### A chosen minimum optical phonon frequency for SnO2 (rutile), reached by varying the biaxial strain in the (110) plane

The target for SnO2 (rutile) is a minimum optical phonon frequency of 117 cm⁻¹, within 1 cm⁻¹. The setting to find is the biaxial strain in the (110) plane, and PET-MAD-S 1.6+D3(BJ) calculations in UPET 0.3.1 are used for it. Keep in mind that runs are restricted to -0.75, 0, +0.75 and +1.5 %.

We start at 0 % and get 114 cm⁻¹. That is too low. One run alone does not tell which way to go, so the next is at +1.5 %. It gives 127 cm⁻¹.

Now the target is bracketed by 0 % and +1.5 %. A run at +0.75 % gives 121 cm⁻¹. No setting meets the target. 0 % and +0.75 % are neighbours, and 117 cm⁻¹ lies between their results, but neither is within the tolerance. The closest is 0 %, at 114 cm⁻¹. A straight line between the two reaches 117 cm⁻¹ at about +0.32 %.